For Si2CO6 (C2), the pressure is sought at which a lattice parameter c of 4.943 Å is obtained, with a tolerance of 0.004 Å. All runs were carried out with LDA in CP2K. The settings accessible to the calculations are restricted to 0, 2, 4, 6 and 8 GPa.

Starting at 0 GPa, the calculation yields 5.022 Å. It is known that pressure usually shortens the lattice parameters. With the value so far too high, 2 GPa was therefore calculated next, giving 4.996 Å. A linear estimate from the last two runs places the target at about 6.1 GPa. The calculation is therefore performed at 6 GPa, the closest available setting, and yields 4.955 Å. A straight line through the last two results reaches the target at about 7.2 GPa. The nearest available setting, 8 GPa, gives 4.942 Å. This is within the tolerance of the target, 4.943 Å, and the search was ended after four runs.